Among 10 crystals that contain copper, we look for one with a band gap of 0.7 eV within 0.1 eV. SCAN calculations in GPAW handle one candidate after the other. All structures use geometries that HSE06 relaxed beforehand. The mean atomic mass is available in advance for every candidate and appears in the table below.

| candidate | structure | mean atomic mass (u) |
|---|---|---|
| AlGaCu2Se4 | I-4 | 67.5 |
| AlCuTe2 | I-42d | 86.4 |
| GaCuTe2 | I-42d | 97.1 |
| AlGaCu2Te4 | Pc | 91.8 |
| AlGaCu2S4 | I-4 | 44.0 |
| AlGaCu2Te4 | I-4 | 91.8 |
| CaCu2Se2 | P-3m1 | 65.0 |
| GaCuO2 | R-3m | 41.3 |
| CaCu2Te2 | P-3m1 | 84.5 |
| CaCu2S2 | P-3m1 | 46.3 |

For crystals that contain copper, earlier results link a higher mean atomic mass to a smaller band gap in most cases, and the choice of the next candidate follows this trend.

We start with CaCu2Se2, whose band gap comes out as 1.0 eV.

That is too high, so the next candidate has a higher mean atomic mass: CaCu2Te2, at 84.5 u. It gives 1.3 eV.

The result for CaCu2Te2 moves away from the target, against the rule of thumb, so the mean atomic mass is not all that counts. To bring the value down, the next candidate is GaCuTe2, with a higher mean atomic mass of 97.1 u. It gives 0.5 eV.

Too low, so we choose AlCuTe2, whose mean atomic mass is lower at 86.4 u. Its result is 1.5 eV.

To bring the value down, the next candidate is AlGaCu2Te4 (Pc), with a higher mean atomic mass of 91.8 u. It gives 0.7 eV.

That matches the target of 0.7 eV within the tolerance, and the search ends after five runs.